The aim is to set the biaxial strain in the (001) plane so that SiGe3 (P-4m2) reaches a maximum zone-centre phonon frequency without LO shift of 388 cm⁻¹, to within 1 cm⁻¹. Calculations with PBEsol in GPAW are used for this. The available settings are 0, +1.2, +2.4 and +3.6 %. No others can be run.

Run one, at 0 %, returns 395 cm⁻¹.
Starting at an extreme setting gave a value that was too high. Only one direction is now open. The next run uses +1.2 % and returns 388 cm⁻¹.
That is close enough to 388 cm⁻¹. The search stops after two runs.